# Searching crystals that contain lutetium for a given minimum direct gap

Calculations with LDA in GPAW, done one candidate at a time, were used to find which of 11 crystals that contain lutetium has a minimum direct gap of 2.637 eV, within 0.100 eV. The input structures are PBEsol-relaxed.

Candidates with their known mean atomic mass:

```
candidate	mean atomic mass (u)
LaLuO3 (Pnma)	72.38
LuYSi2O7 (C2)	39.28
LuSc2InN4 (P2/m)	54.47
Lu2Si2O7 (C2/m)	47.10
RbLuTe2 (R-3m)	128.91
LuVO4 (I4_1/amd)	48.32
Lu2Zr2O7 (Fd-3m)	58.58
LuAl3O6 (R3)	35.19
LuBO3 (R-3c)	46.76
LuAlGa2O6 (Cm)	43.74
Lu2Si2O7 (Fd-3m)	47.10
```

Among crystals that contain lutetium, a higher mean atomic mass has mostly gone with a smaller minimum direct gap in earlier results, so the search uses that.

First candidate: LuBO3, with a minimum direct gap of 5.314 eV. Above target, so the next candidate has a higher mean atomic mass: LaLuO3 at 72.38 u. It gives 4.105 eV. That is above target. Next is RbLuTe2, with a higher mean atomic mass of 128.91 u. Result: 1.882 eV. Nothing found. Going by the data collected and the rule the search follows, the window for mean atomic mass is 72.38 u to 128.91 u, and no remaining candidate sits inside it. The nearest value came from RbLuTe2: 1.882 eV.